### The biaxial strain in the (0001) plane at which Zr2SN2 (P-3m1) reaches a target phonon-limited hole mobility at 300 K normal to the strained plane

We determine the biaxial strain in the (0001) plane at which Zr2SN2 (P-3m1) has a phonon-limited hole mobility at 300 K normal to the strained plane of 258 cm²/(V s). The tolerance is 4 cm²/(V s). Calculations use PBEsol as implemented in Quantum ESPRESSO. Mobilities combine HSE06 bands (VASP) with GGA electron–phonon couplings (Quantum ESPRESSO). Calculations are available only at -1.5, 0, +1.5 and +3 %.

Our first run uses 0 % and returns 234 cm²/(V s).

This value is too low. One run does not show the direction, so we try +1.5 %. It gives 212 cm²/(V s).

The last two runs define a straight line. This line meets the target at about -1.6 %. We use -1.5 %, the nearest available setting, and obtain 257 cm²/(V s).

The search is complete after three runs, as this result lies within the tolerance.